Which of 11 films that contain phosphorus has an electron affinity of 3.767 eV, within 0.040 eV? Candidates were calculated one at a time using WC in SIESTA 5.4.2. Before these calculations, all structures were relaxed with r2SCAN. The band gap of each candidate was already known from earlier calculations and is listed below.

```
candidate           crystal structure    film  band gap (eV)
ZnIn4P4S(11-20)                   R3m   6.2 Å          0.727
ZnSnAsP(010)                       Cc  12.2 Å          0.560
In5As4P(11-20)                    R3m   6.4 Å          0.542
Ga5As3P2(100)                    Imm2   3.9 Å          1.763
Al3GaIn2As3P3(010)                 Cm  18.2 Å          1.090
In2AsP(11-20)                     R3m   8.5 Å          1.178
In5Sb2AsP2(11-20)                 R3m   6.5 Å          0.479
K4HgP2(11-20)                    R-3m   5.6 Å          1.074
In3SbAsP(010)                      Cm   6.6 Å          0.464
Al3AsPN(11-20)                   P3m1   3.7 Å          1.654
In3As2P(100)                     Imm2   8.5 Å          1.081
```

The candidates were ordered using a trend found in earlier results for films that contain phosphorus: those with a larger band gap mostly had a smaller electron affinity.

Run one was done for In3As2P(100) and gave 3.905 eV.

Too high. The next candidate, Al3GaIn2As3P3(010), had a larger band gap (1.090 eV) and gave 4.014 eV.

Against expectation from the band gap, the result for Al3GaIn2As3P3(010) moved away from the target. The search was continued. With the result too high, the search moved to a larger band gap: In2AsP(11-20) (1.178 eV), which gave 3.816 eV.

Since the value exceeded the target, Al3AsPN(11-20) was chosen for its larger band gap of 1.654 eV. The result was 3.743 eV.

The requirement was met, and no further crystals were examined.